The aim is a band gap of 1.745 eV for CsPbBr3 (cubic perovskite), within 0.020 eV, by changing the share of Br replaced by I. Each setting was calculated with SCAN, using VASP. Keep in mind that we can only run the calculations at 0, 16.7, 66.7, 83.3 and 100 %, so the answer has to be one of those settings.

A first run at 100 % gives 1.544 eV. Starting at an extreme setting has a useful consequence here: the value was too low, so every remaining candidate lies on the same side. The next run used 66.7 % and returned 1.565 eV. The value moved toward the target, though not far enough. Going further, to 16.7 %, gives 1.743 eV. Since this is within the tolerance, the search is finished, with three runs in total.